Among 9 crystals of three elements, we seek one whose minimum direct gap is 1.3 eV, within 0.1 eV. Calculations with G0W0@r2SCAN in VASP check the candidates one at a time. Before these calculations, the structures had been relaxed with PBEsol. For each candidate, the table shows its known mean atomic mass.

| candidate | structure | mean atomic mass (u) |
|---|---|---|
| LaSO | Cmce | 62.3 |
| GaBN2 | P3m1 | 27.1 |
| ScIn3C3 | P6_3/mmc | 60.8 |
| LiTaSe3 | R3c | 85.0 |
| ScNbO4 | Cmmm | 33.6 |
| Ca2MgO3 | Immm | 25.4 |
| LiTaS3 | R3c | 56.8 |
| HfSi5N8 | I-4 | 30.8 |
| TiSi3O8 | Cmmm | 21.7 |

Earlier results give a useful hint, at least for crystals of three elements. The mean atomic masses and minimum direct gaps mostly move in opposite directions. So a candidate with a higher mean atomic mass likely has a smaller minimum direct gap. The search begins with TiSi3O8. The calculation gives 4.2 eV. The result is above the target. We turn to a crystal with a higher mean atomic mass: ScIn3C3, at 60.8 u. Its result is 1.0 eV. A linear estimate puts the ideal mean atomic mass at about 57.1 u. Among those left, LiTaS3 is nearest with 56.8 u. It gives 1.3 eV. The result is within the tolerance of the target value. This crystal is the answer.